Here's the question: at which biaxial strain in the plane normal to [001] does the shortest interatomic distance of KI (NiAs type) reach 3.521 Å, to within 0.002 Å? We answer it with PBEsol calculations in the unnamed code. Before guessing, remember that the setting can only be 0, +0.28, +0.37, +0.72 and +2.56 %, because those are the runs we are able to do.

Starting with 0 %, the result is 3.511 Å.

We are too low at this point. The physics helps here: stretching a crystal usually moves its atoms apart. So we move to +0.37 %, and that gives 3.516 Å.

From a linear estimate based on the last two runs, the target should be near +0.740 %, so the next run is at +0.72 %, the nearest available, giving 3.520 Å.

Here the result is inside the tolerance, and the search is done after three runs.